Find which of 11 crystals of space group R3m has a longitudinal speed of sound within 0.200 km/s of 6.802 km/s. Each candidate is calculated in turn, using PBEsol in the unnamed plane-wave code.

The candidates are listed below with their mean atomic mass, which is known beforehand.

```
candidate	mean atomic mass (u)
AlInAs2	72.9
SiGe4SnN8	39.2
K4CdAsP	53.5
Cu3AsSeS3	55.1
Cs4CdAsP	107.1
GaIn6Sb7	115.1
B5SbAs3P	43.2
MgCd4Te5	111.2
Si9Ge5	44.0
Rb4CdAsP	80.0
Al3B2AsP4	30.1
```

We are guided by earlier results for crystals of space group R3m: where the mean atomic mass is higher, the longitudinal speed of sound is mostly lower.

The calculation for K4CdAsP, taken first, gives 3.357 km/s. The value is too low. Moving to a lower mean atomic mass, Al3B2AsP4 (30.1 u) gives 7.739 km/s. A linear estimate from the last two results gives a mean atomic mass of roughly 35.1 u. The closest remaining candidate is SiGe4SnN8, at 39.2 u, which gives 8.368 km/s. Against expectation, SiGe4SnN8 moved away from the target. The mean atomic mass is therefore not decisive on its own. The search continues. Since the value exceeds the target, we choose a higher mean atomic mass: Si9Ge5 (44.0 u), which gives 6.817 km/s. This crystal therefore meets the requirement, which ends the search.